The goal is a change in volume per atom of -2.2 % for Ti4Co7Ge6 (Im-3m), with a tolerance of 0.2 %. We vary the pressure and calculate each case with PET-OMat-S in UPET. Runs can only be made at 1.5, 3, 4.5 and 6 GPa.

A first calculation at 4.5 GPa gives -2.5 %. The result is too low, but one point alone does not show the direction. A second run at 3 GPa gives -1.7 %. No available setting meets the target. Between the neighbours 3 GPa and 4.5 GPa the result crosses -2.2 %, but both miss it by more than the tolerance. The nearer one is 4.5 GPa, which gives -2.5 %. Drawing a straight line between them, we would expect the target at about 3.9 GPa.